### Pressure required for a specified mean nearest-neighbour distance in Nb2SiC (R-3m)

At which pressure does the mean nearest-neighbour distance of Nb2SiC (R-3m) come to 2.2912 Å, within 0.0020 Å? Calculations with PET-MAD-S 1.6 in UPET 0.3.1 answer this. The accessible settings are limited to 0, 5, 10 and 15 GPa.

Starting at 0 GPa, the calculation gives 2.3215 Å.

Value so far: too high. Known behaviour: pressure usually brings the atoms closer together. Next setting: 10 GPa, result 2.2903 Å.

The result meets the target of 2.2912 Å within tolerance. The search ends after two runs.